Target ionisation energy among films that contain tantalum

Task: find which of 9 films that contain tantalum has an ionisation energy of 5.03 eV within 0.10 eV, calculating the ionisation energy with PBE0@PBE in GPAW for one candidate at a time. All structures had been relaxed with PBE first. Earlier calculations give the band gap of each candidate:

| candidate | crystal structure | film | band gap (eV) |
|---|---|---|---|
| Ta2O5(010) | Pmmn | 13.1 Å | 3.51 |
| LiTaO3(11-20) | R3c | 5.2 Å | 6.31 |
| YTaO4(010) | C2/c | 16.6 Å | 6.21 |
| TaGaC2(11-20) | R3m | 3.4 Å | 2.33 |
| TaNbO5(010) | Cm | 5.8 Å | 5.16 |
| TaAlO4(010) | Pbcn | 17.1 Å | 5.87 |
| TaNO(001) | P2_1/c | 7.7 Å | 3.86 |
| Na2TaNbO6(11-20) | R-3 | 11.1 Å | 5.37 |
| Ta3N5(001) | Cmcm | 10.3 Å | 3.03 |

Guide: for films that contain tantalum, earlier results show a higher ionisation energy mostly where the band gap is larger. For Ta3N5(001), tried first, the ionisation energy comes out at 5.84 eV. Above the target, so a smaller band gap is needed: TaGaC2(11-20), at 2.33 eV, gives 4.97 eV. This crystal is therefore the answer, found after two runs.